The band gap of MgGeN2 (Pna2_1) should come to 2.02 eV, within 0.01 eV. I searched for the thickness of a film with (010) faces that does this, using PBEsol in VASP. The calculations can only be done at 6.6, 10, 13.3 and 16.6 Å, so those are the values to pick from.

First I tried 13.3 Å. The result was 2.21 eV. That is too high. One run doesn't tell which way to go, so I ran a second one at 6.6 Å. It gave 2.02 eV. This lies within the tolerance of the target. The search took two runs.